## Locating a desired value of maximum zone-centre phonon frequency without LO shift among crystals of space group P4/mmm that contain oxygen

Which of 13 crystals of space group P4/mmm that contain oxygen comes to a maximum zone-centre phonon frequency without LO shift of 559.4 cm⁻¹, within 10.0 cm⁻¹, was determined through successive SevenNet-l3i5 calculations in SevenNet 0.13.0, one candidate per run. The table below lists the candidates together with their bulk modulus, taken from earlier calculations.

| candidate | bulk modulus (GPa) |
|---|---|
| Ba2HfNbO6 | 160 |
| Ba2MnHgO4 | 31 |
| BaRu2SnO6 | 168 |
| Ba2HfPbO6 | 126 |
| Ca2TiVO6 | 172 |
| SrHf2PbO6 | 164 |
| Ba2ScTaO6 | 141 |
| Sr2NbAsO6 | 124 |
| Sr3Fe2CoO6 | 94 |
| BaSrTa2O6 | 182 |
| CrW3O12 | 159 |
| Sr6SiGeO2 | 39 |
| Ba2YNbO6 | 128 |

In earlier results for crystals of space group P4/mmm that contain oxygen, the bulk modulus and the maximum zone-centre phonon frequency without LO shift mostly rise together, and this relation guided which candidate came next.

The initial candidate, Ba2YNbO6, has a calculated maximum zone-centre phonon frequency without LO shift of 753.5 cm⁻¹. Too high a value calls for a lower bulk modulus, so Sr3Fe2CoO6, with 94 GPa, follows and gives 413.6 cm⁻¹. From the last two results, a linear estimate points to a bulk modulus of about 109 GPa. Among the crystals not yet calculated, Sr2NbAsO6 lies nearest, at 124 GPa, and gives 601.5 cm⁻¹. The search ended without a match. Taken together, the results and the rule that guided the search place the sought crystal at a bulk modulus between 94 GPa and 124 GPa, yet none of the remaining candidates falls within that interval. The closest value obtained was that of Sr2NbAsO6, at 601.5 cm⁻¹.